Search for the number of layers that gives PbO (Pbcm) a target band gap

The question is at which number of layers the band gap of PbO (Pbcm) reaches 2.65 eV, within 0.03 eV. Calculations with r2SCAN+rVV10 in the unnamed plane-wave code answer it. The set of accessible settings is limited to 1, 2, 3 and 4 layers.

Run 1: 2 layers. Result: 2.83 eV. This value is too high. One run does not show which way to go. A second run is therefore made at 1 layer. It gives 3.16 eV. The last step went the wrong way. The next run is at 3 layers, on the other side. It gives 2.63 eV. The tolerance is met. The search concludes with three runs in total.